The question is which of 10 crystals of space group Cmc2_1 reaches a minimum direct gap of 4.9 eV, within 0.2 eV. Candidates are calculated one after another using LDA in CP2K. Structures were relaxed beforehand with PBEsol. The table gives the mean atomic mass of each candidate, known in advance.

```
candidate  mean atomic mass (u)
YAl2N3                     30.8
Zr3N2O3                    43.7
Ti2N2O                     27.9
Cs2S3                      72.4
Ga2InN3                    49.4
ZrGeTe4                   112.4
Al2InN3                    35.1
Si2N2O                     20.0
Ag2GeS3                    64.1
AlB2N3                     15.1
```

Guide for the choice: in earlier results for crystals of space group Cmc2_1, mean atomic mass and minimum direct gap mostly move in opposite directions, a higher mean atomic mass with a smaller minimum direct gap.

1. First candidate: Ti2N2O, with a minimum direct gap of 2.1 eV.
2. To raise the result, the next crystal has a lower mean atomic mass: AlB2N3, at 15.1 u. Its calculation gives 4.9 eV.

Close enough to 4.9 eV, so this crystal is the one looked for.